Question: at which share of Ta replaced by Nb does the density of Ta2O5 (Pbam) reach 4.127 g/cm³, within 0.100 g/cm³? Calculations with BLYP in SIESTA answer it. The accessible settings are limited to 0, 25, 50, 75 and 100 %.

Starting at 100 %, the result is 3.481 g/cm³. Since the first run sat at one end of the range and came out too low, only the settings on the opposite side are left. 50 % is next and gives 4.655 g/cm³. A linear estimate from the last two runs gives about 72 %. The next run uses the nearest setting, 75 %, and gives 4.068 g/cm³. That is within the tolerance. The search stops here, after three runs.